Candidates: 9 arsenic-doped crystals that contain germanium. Wanted: a change in volume per atom of -0.349 %, tolerance 0.040 %. The change in volume per atom is computed candidate by candidate with LDA in GPAW 26.7.0.

The distance to the site's neighbours of each candidate is known from earlier calculations. The table below lists them.

| candidate | crystal structure | defect | mean distance to neighbours (Å) |
|---|---|---|---|
| SiGe | R-3m | As-doped, cell of 28 atoms | 2.453 |
| Ge7Sn | P3m1 | As-doped, cell of 32 atoms | 2.524 |
| Si9Ge | R3m | As-doped, cell of 40 atoms | 2.419 |
| Si2Ge | P3m1 | As-doped, cell of 48 atoms | 2.452 |
| Si7Ge | Pmm2 | As-doped, cell of 32 atoms | 2.409 |
| Si5Ge4Sn3 | P3m1 | As-doped, cell of 36 atoms | 2.481 |
| Si11Ge | P3m1 | As-doped, cell of 36 atoms | 2.418 |
| Si5Ge | P2/m | As-doped, cell of 24 atoms | 2.434 |
| SiGe7 | R3 | As-doped, cell of 32 atoms | 2.503 |

Earlier results for arsenic-doped crystals that contain germanium show a trend. Those with a larger distance to the site's neighbours mostly have a larger change in volume per atom. This guides the choice of the next candidate. The first candidate is As-doped Si2Ge. Its change in volume per atom comes out as 0.154 %. Too high. So the next pick has a smaller distance to the site's neighbours. As-doped Si7Ge, with 2.409 Å, gives -0.362 %. This crystal fits. The search is complete after two runs.